# Adjusting the thickness of a film with (100) faces to set the surface energy of Sc2AlIn2N5 (C2/m)

The question was at which thickness of a film with (100) faces the surface energy of Sc2AlIn2N5 (C2/m) would reach 2.650 J/m², within 0.002 J/m². Calculations with PBEsol in Quantum ESPRESSO 7.5 were used to answer it. Only the settings 4.6, 9.1, 13.7 and 18.3 Å were open to calculation.

At 4.6 Å, the first calculation yielded 2.476 J/m². A value that was too low came from the first run, which had used the outermost setting. This left settings on a single side, and the run with 13.7 Å that came next gave 2.649 J/m². The result was therefore close enough to the target of 2.650 J/m², and no further runs were made.